The search seeks, among 16 crystals of space group P6_3mc, one with an effective electron mass of 0.158 mₑ to within 0.020 mₑ, calculating each candidate in turn with PBE in VASP. Earlier calculations give the following band gaps for the candidates.

| candidate | band gap (eV) |
|---|---|
| AsH4F | 4.909 |
| Mg2HgS3 | 1.110 |
| Zn2SnO3 | 0.340 |
| MgTe | 2.340 |
| PH4F | 5.429 |
| CdS | 1.055 |
| ZrSi2C3 | 0.654 |
| K6HgTe4 | 1.320 |
| ZnTe | 1.071 |
| VAlO4 | 3.282 |
| H4NF | 5.955 |
| Mg3Te2Se | 1.880 |
| HfGeO4 | 4.486 |
| K6ZnTe4 | 1.616 |
| NaSnP | 0.571 |
| AlNO4 | 4.279 |

Candidates are selected according to a trend among crystals of space group P6_3mc: earlier results show that a larger band gap mostly goes with a larger effective electron mass.

Calculation begins with K6HgTe4, whose effective electron mass is 0.285 mₑ.

The value is too high. CdS is calculated next, because its band gap of 1.055 eV is smaller. The result is 0.121 mₑ.

To raise the result, Mg2HgS3, with a larger band gap of 1.110 eV, is calculated next: 0.171 mₑ.

This crystal meets the criterion, and the search concludes after three runs.